## Finding a crystal with a set density among crystals of space group R3m

This brief looks among 13 crystals of space group R3m for one with a density of 4.245 g/cm³, with a tolerance of 0.300 g/cm³. Runs use PET-MAD-S 1.6 in UPET, one candidate at a time. For guidance, here is the mean atomic mass of each candidate, known beforehand.

| candidate | mean atomic mass (u) |
|---|---|
| SiGeSn2O8 | 38.84 |
| TaMoSiC | 79.25 |
| AlGa2In2Sb5 | 100.49 |
| Al2SbP | 51.67 |
| Al8Bi4AsP3 | 76.23 |
| CdHgTeSe | 129.89 |
| Al2GaInBP5 | 40.42 |
| InBP2 | 46.89 |
| GaB6Sb2As5 | 53.77 |
| Y2PdPtBi2 | 149.55 |
| In5Sb3AsP | 104.53 |
| ZnCdO2 | 52.45 |
| Al2CuAg | 56.34 |

Within crystals of space group R3m, earlier results link a higher mean atomic mass to a higher density in most cases. I let this steer the search. Starting with AlGa2In2Sb5, I obtain 5.303 g/cm³. The result is above the target. Next is TaMoSiC, whose mean atomic mass is lower at 79.25 u. It gives 9.865 g/cm³. Contrary to the rule of thumb, the result for TaMoSiC drifted away from the target. The mean atomic mass is not the only factor. Since the result is too high, the search moves to a lower mean atomic mass. The candidate SiGeSn2O8, whose mean atomic mass is 38.84 u, gives 2.779 g/cm³. Drawing a straight line through the last two points, I expect the target at a mean atomic mass of roughly 47.20 u. I pick InBP2 (46.89 u) and get 4.288 g/cm³. That puts it within the tolerance of the target, so this is the crystal sought, found after four runs.